**The pressure at which HfSiO4 (I4_1/amd) reaches a target Grüneisen parameter**

This section records a search for the pressure that brings the Grüneisen parameter of HfSiO4 (I4_1/amd) to 0.58, with a tolerance of 0.02. All runs use PBEsol in Quantum ESPRESSO 7.5. Calculations are available only at the following settings: 0, 3, 6 and 12 GPa.

Starting at 0 GPa, the result is 0.74. The search proceeds to 3 GPa and obtains 0.66. This follows from the first run, made at the edge of the range, having returned too high a value, which left only one side to explore.

A straight line through the last two runs reaches the target at about 6.0 GPa. The nearest available setting is 6 GPa, which gives 0.59. This value is acceptable, being within the tolerance, and the search concludes with three runs in all.

The following table gives each of these runs in turn, in the order in which they were carried out.

```
pressure (GPa)  Grüneisen parameter at 300 K
0                                       0.74
3                                       0.66
6                                       0.59
```